## How the pressure sets the band gap of AlBN2 (P-6m2)

We look for the pressure that brings the band gap of AlBN2 (P-6m2) to 3.71 eV, with a tolerance of 0.04 eV. The calculations use G0W0@LDA as implemented in ABINIT. The crystal structures had been relaxed beforehand with PBE+D3(BJ). The calculations are limited to a fixed set of settings, namely 0, 1, 2 and 4 GPa.

The search begins at 0 GPa, with a result of 3.82 eV. With the first run already at an end of the range and its value too high, there was just one direction left to go. Moving that way to 1 GPa gave 3.64 eV. No available setting works here. The neighbouring settings 0 GPa and 1 GPa bracket the target of 3.71 eV, yet both miss it by more than the tolerance. The closest result comes from 1 GPa, at 3.64 eV. Drawing a straight line between the two results puts the target at roughly 0.6 GPa.